Which of 11 crystals that contain fluorine has a minimum direct gap of 2.14 eV, within 0.30 eV? Runs with HSE06@PBE in GPAW 26.7.0 test one candidate at a time. The structures used here come from a relaxation with PBEsol. That step came first. The table gives the known mean atomic mass of each candidate.

```
candidate         mean atomic mass (u)
KCaCO3F (P-6m2)                  22.60
BaCdAsF (P4/nmm)                 85.92
InSbOF5 (C2/m)                   43.45
Cs2PdF6 (Fm-3m)                  54.03
NaHF2 (R-3m)                     15.50
SrCaF4 (R-3m)                    33.95
BeF2 (rutile)                    15.67
K2SnF6 (P-3m1)                   34.54
Rb2YTe2F (Cmmm)                  89.01
CaHfO2F2 (R3m)                   48.09
SrAgTeF (P4/nmm)                 85.52
```

For crystals that contain fluorine, earlier results link mean atomic mass and minimum direct gap. A higher mean atomic mass mostly comes with a smaller minimum direct gap. The choice below follows this.

The search starts with SrCaF4. Result: 9.34 eV. This is too high. The next choice is Rb2YTe2F, whose mean atomic mass is higher, at 89.01 u. It gives 2.20 eV. This crystal meets the target. The search is complete.